# Finding the strain along [100] under uniaxial stress that gives Pt2MoSi3 (Pmc2_1) a target volume per atom

At which strain along [100] under uniaxial stress does the volume per atom of Pt2MoSi3 (Pmc2_1) reach 14.79 Å³, within 0.01 Å³? Calculations with r2SCAN in VASP answer this. Calculations can only be carried out at the following settings: 0, +1, +2 and +3 %.

At 0 %, the first calculation gives 14.73 Å³.

It is known that stretching a crystal usually gives it more volume. Since the value so far is too low, this points the search toward +1 %, and that setting gives 14.79 Å³.

This is within the tolerance of the target, so the search ends here.